Among 10 crystals that contain bismuth, we want one whose maximum zone-centre phonon frequency without LO shift is 245.8 cm⁻¹, within 7.0 cm⁻¹. The maximum zone-centre phonon frequency without LO shift is calculated for each candidate in turn, with PET-OMat-S+D3(BJ) in UPET 0.3.1.

The volume per atom for each candidate is already known from earlier calculations:

```
candidate       structure  volume per atom (Å³)
NbBiI8               C2/m                38.948
Bi2Sb2Te3Se3           Pm                30.232
Al12BiSb2As3P6         P1                23.036
Ga12BiSb2As3P6         P1                23.115
Sc2BiSbTe2Se4          Cm                26.451
Bi3Te2Se             P3m1                32.402
BiSb3Se6              R3m                26.902
LuCuBiI              P3m1                29.247
BiSbTe2Se            P2/m                30.720
Bi6Te4Se3S2            Cm                30.071
```

Earlier work on crystals that contain bismuth gives a useful rule of thumb: larger volume per atom, mostly lower maximum zone-centre phonon frequency without LO shift. That is what steers the next pick.

The first candidate is Bi6Te4Se3S2, and its maximum zone-centre phonon frequency without LO shift comes out at 191.6 cm⁻¹. The result is below target, so a smaller volume per atom is called for. BiSb3Se6 has 26.902 Å³ and comes out at 209.3 cm⁻¹. Too low. Next is Sc2BiSbTe2Se4, whose volume per atom is smaller at 26.451 Å³, and it gives 246.0 cm⁻¹. Done. Sc2BiSbTe2Se4 gives 246.0 cm⁻¹, close enough to 245.8 cm⁻¹, and it took three runs.